We look for an electron affinity of 2.80 eV, within 0.10 eV, among 10 films with (11-20) faces. One crystal is calculated at a time. The method is HSE06, and the program is VASP. The crystal structures were relaxed with PBE before these calculations.

For reference, the table gives the band gap of all candidates. The numbers are from earlier calculations.

| candidate | crystal structure | film | band gap (eV) |
|---|---|---|---|
| K4ZnP2(11-20) | R-3m | 14.2 Å | 1.004 |
| YAl3N4(11-20) | P3m1 | 6.5 Å | 3.184 |
| Al5As3P2(11-20) | R3m | 8.0 Å | 1.926 |
| K4BeAsP(11-20) | R3m | 8.5 Å | 0.712 |
| GaAlAs2(11-20) | R3m | 6.1 Å | 0.922 |
| SrCeO3(11-20) | P3m1 | 5.8 Å | 3.613 |
| ZnAlInS4(11-20) | R3m | 9.9 Å | 2.288 |
| Si3GeSn2(11-20) | P3m1 | 4.2 Å, H-capped | 2.686 |
| CrCuS2(11-20) | R3m | 7.0 Å | 0.885 |
| LiGaSe2(11-20) | R3m | 16.2 Å | 1.595 |

Among films with (11-20) faces, a larger band gap usually goes with a smaller electron affinity. The search uses this to pick the next candidate.

1. Candidate one is CrCuS2(11-20). Its calculated electron affinity is 4.87 eV.
2. The value exceeds the target. The search moves to a larger band gap. Si3GeSn2(11-20) has 2.686 eV and gives 2.80 eV.

This crystal is the one that was searched for.